## Finding the pressure that gives TiTaGaO6 (P4_2nm) the mean nearest-neighbour distance I want

The question is at which pressure the mean nearest-neighbour distance of TiTaGaO6 (P4_2nm) reaches 1.972 Å, within 0.001 Å, and PBE calculations in Quantum ESPRESSO are used to find it. The choice is restricted to 0, 2.5, 5 and 7.5 GPa, since those are the only settings at which runs can be made.

A first calculation at 7.5 GPa comes out at 1.960 Å. Because pressure usually brings the atoms closer together, a result that is too low points toward 5 GPa. Running that setting gives 1.966 Å. From a straight line through the last two runs, the target should be met at around 2.5 GPa. The closest setting is 2.5 GPa, and it gives 1.972 Å. That falls within the tolerance, so no further runs are needed.

Putting the runs together in the order they were made gives the following table.

```json
[
  {"pressure (GPa)": 7.5, "mean nearest-neighbour distance (Å)": 1.960},
  {"pressure (GPa)": 5, "mean nearest-neighbour distance (Å)": 1.966},
  {"pressure (GPa)": 2.5, "mean nearest-neighbour distance (Å)": 1.972}
]
```